### Tuning the volume per atom of NaLiS2 (P3m1) by biaxial strain in the (0001) plane

We want to find the biaxial strain in the (0001) plane at which the volume per atom of NaLiS2 (P3m1) reaches 19.015 Å³, within 0.030 Å³. To answer this, we run calculations with PBEsol in Quantum ESPRESSO. The calculations are possible at 0, +0.5, +1 and +1.5 % and at no other setting.

We begin with a run at 0 %, which gives 18.945 Å³. So far the result is too low. We know that stretching a crystal usually gives it more volume. This points to +0.5 %, which yields 19.104 Å³. Settings 0 % and +0.5 % sit next to each other, and their results enclose 19.015 Å³. Neither one is close enough, so the search ends without a match. The nearest result comes from 0 % (18.945 Å³). Interpolating linearly between them gives about +0.22 %.